We want to find the biaxial strain in the (100) plane at which Na2Si2Se5 (Cmcm) has an effective hole mass of 0.78 mₑ, give or take 0.01 mₑ. To find it, we run PBEsol calculations in VASP 6.6.1. The available settings are limited to -2.25, -1.5, -0.75 and 0 %.

At -2.25 %, the first calculation yields 0.73 mₑ. The value from the first run, made at one end of the range of settings, is too low. The remaining candidates all lie on one side of it. Taking -0.75 % next, we get 0.84 mₑ. A straight line through the last two runs reaches the target at about -1.57 %. The nearest setting available is -1.5 %, which gives 0.78 mₑ. The result falls within the tolerance, so the search is finished after three runs.